**Volume per atom of ZrHfTi2O8 (Pm) as a function of biaxial strain in the (001) plane**

This entry determines the biaxial strain in the (001) plane at which ZrHfTi2O8 (Pm) attains a volume per atom of 11.796 Å³, within a tolerance of 0.010 Å³. The calculations use MACE-MPA-0+D3(BJ) and were run in MACE. Calculations can be performed only at the following settings: -1, 0, +1 and +2 %.

The initial run is made at 0 %. It gives 11.640 Å³. The value obtained so far is too low. Since stretching a crystal usually gives it more volume, the next run is made at +2 %, which gives 11.794 Å³. This result agrees with the target of 11.796 Å³ within the tolerance, and the search ends after two runs.